Finding the share of O replaced by P that gives SnO2 (rutile) a chosen lattice parameter a

At what share of O replaced by P does the lattice parameter a of SnO2 (rutile) reach 5.030 Å, within 0.010 Å? Calculations with PBEsol in the unnamed code answer this. We may pick from 0, 3.12, 6.25 and 12.5 %. No other setting can be run.

Run one is at 3.12 %. It yields 4.825 Å.

Too low, then. With one run, the direction is not yet clear. We try 12.5 % next and get 5.035 Å.

Close enough. The target of 5.030 Å is reached, and the search ends after two runs.

Between the runs, an interpolation puts exactly 5.030 Å at about 12.28 %.